The task is to determine the biaxial strain in the (11-20) plane that brings the mean nearest-neighbour distance of Li2GeTeO6 (R3) to 1.913 Å ± 0.001 Å, by calculations with PBE in VASP. Calculations are available only at -1.5, -1, -0.5 and 0 %.

A first calculation at 0 % yields 1.928 Å.

So far the result is too high. It is known that stretching a crystal usually moves its atoms apart. The search therefore moves to -1 %, which gives 1.918 Å.

A straight line through the last two runs reaches the target at about -1.50 %. The nearest available setting is -1.5 %, which gives 1.913 Å.

With 1.913 Å at -1.5 %, the requirement is satisfied. In total, three runs were made.